Calculations with PBEsol in ABINIT 10.8.3 are used to track down the pressure at which the lattice parameter c of Al2Ru (I4/mmm) comes to 8.22 Å, allowing a margin of 0.01 Å. Because runs can only be performed at 0, 5, 10, 15 and 20 GPa, the question comes down to choosing among these settings.

At 0 GPa, the opening run comes out at 8.43 Å.

So far the result is too high. Physics offers a guide here: pressure usually shortens the lattice parameters. Following that hint, the next run uses 10 GPa and yields 8.28 Å.

On a linear estimate, the target lies at about 14.0 GPa. The nearest setting that can be used is 15 GPa, and it gives 8.22 Å.

The run at 15 GPa gives 8.22 Å, close enough to 8.22 Å. The search is complete.